This memo covers a search through 12 crystals that contain selenium for a minimum direct gap of 1.652 eV, with a tolerance of 0.090 eV. I run PBEsol calculations in FLEUR on one candidate at a time. I did not relax the structures in this step. They had been relaxed with r2SCAN beforehand.

The table below gives the known mean atomic mass of each candidate.

| candidate | mean atomic mass (u) |
|---|---|
| Mg2TeSe (P3m1) | 63.80 |
| Mg2SeS (P-4m2) | 39.91 |
| CdPbSeS (P3m1) | 107.66 |
| Pb5SeS4 (C2/m) | 124.32 |
| HgSe (P3_221) | 139.78 |
| HfPtSn2Se8 (C2/m) | 103.56 |
| Zn2BeSe2S (P3m1) | 54.96 |
| Pb3TeSe2 (P-3m1) | 151.19 |
| ZnCdSe2 (P3m1) | 83.93 |
| Be2SeS (P-4m2) | 32.26 |
| Cd4Te3Se (Pmm2) | 113.93 |
| Al3AuAs2Se2 (P-4m2) | 73.21 |

Earlier results for crystals that contain selenium show that those with a higher mean atomic mass mostly have a smaller minimum direct gap. This relation guides the choice among the candidates.

I began with Cd4Te3Se. Its minimum direct gap comes out as 0.396 eV. Below the target, so next comes Zn2BeSe2S, whose mean atomic mass is lower at 54.96 u. It gives 1.829 eV. A linear estimate from the last two results points to a mean atomic mass near 62.24 u. The closest remaining crystal is Mg2TeSe, at 63.80 u, which gives 1.696 eV. The result meets the target value 1.652 eV, so this is the crystal I was looking for.